**Pressure required for a given mean nearest-neighbour distance in CoRuSi4 (P4/mmm)**

Calculations with PBE in the unnamed plane-wave code locate the pressure that brings the mean nearest-neighbour distance of CoRuSi4 (P4/mmm) to 2.303 Å, within 0.003 Å. Values exist only at 0, 4, 8 and 16 GPa, with no intermediate settings.

At 0 GPa the result is 2.337 Å.
The result is too high, and because pressure usually brings the atoms closer together, the correction points toward 8 GPa. The run there gives 2.304 Å.
This meets the target within the tolerance and concludes the search.